The goal is a lattice parameter c of 5.247 Å for GaN (wurtzite), within 0.004 Å. We vary the pressure and calculate with PBE in VASP. Calculations are available only at 0, 3, 6 and 9 GPa.

The first run, at 6 GPa, gives 5.187 Å. The current result is too low. It is known that pressure usually shortens the lattice parameters. The search therefore moves to 3 GPa, which gives 5.215 Å. A straight line through the last two points meets the target near -0.4 GPa. We take 0 GPa, the nearest setting, which gives 5.244 Å. The result lies within the tolerance. The search ends after three runs.